Finding the strain along [0001] under uniaxial stress at which B3Sb2N5 (R3m) reaches a target transverse strain

Target: a transverse strain of 0.124 % for B3Sb2N5 (R3m), with a tolerance of 0.008 %. We vary the strain along [0001] under uniaxial stress and calculate each case with PBEsol in VASP 6.6.1. Any run has to use one of -2, -1, +1 and +2 %. Settings in between are not available.

Starting from +1 %, we obtain −0.029 %. The value so far is too low. Since a crystal that is stretched in one direction usually shrinks across it, the next setting to try is −2 %, and it gives 0.121 %. That is inside the tolerance. No further runs are needed.